Screening crystals of the Cu3Au type for a target minimum optical phonon frequency

Which of 14 crystals of the Cu3Au type has a minimum optical phonon frequency within 4 cm⁻¹ of 168 cm⁻¹? Candidates are calculated one by one with PBE in GPAW. For each candidate, the volume per atom from earlier calculations is given below.

```
candidate  volume per atom (Å³)
CdAu3                    18.661
AuPt3                    16.211
Fe3Pt                    13.136
ScPd3                    16.062
AlIn3                    24.851
InAg3                    18.933
Fe3Ge                    12.128
ScGa3                    17.557
Ni3Sb                    12.986
Ag3Hg                    18.907
Nb3Si                    16.787
FeAg3                    16.799
Ag3Sn                    19.355
MgAg3                    18.001
```

The candidates are crystals of the Cu3Au type. For such crystals of the Cu3Au type, earlier results link a larger volume per atom with a lower minimum optical phonon frequency in most cases. The choice relies on this link.

The search starts with Ni3Sb, which gives 141 cm⁻¹.

To bring the value up, Fe3Ge is calculated next, with a smaller volume per atom of 12.128 Å³. It yields 168 cm⁻¹.

The value falls inside the tolerance. This is the crystal the search was for.